Calculations with PBE in VASP serve to locate the pressure at which TiAl2Ag (P4/mmm) reaches a lattice parameter c of 3.795 Å, within 0.004 Å. Only the settings 0, 1.5, 3, 4.5 and 6 GPa were available for the runs.

Starting at 0 GPa, the calculation gives 3.834 Å.

So far the result is too high, and because pressure usually shortens the lattice parameters, the search moves to 1.5 GPa. There the calculation gives 3.815 Å.

A straight line through the last two runs reaches the target at about 3.1 GPa. The nearest available setting is 3 GPa, which gives 3.797 Å.

This is within the tolerance, and the search ends after three runs.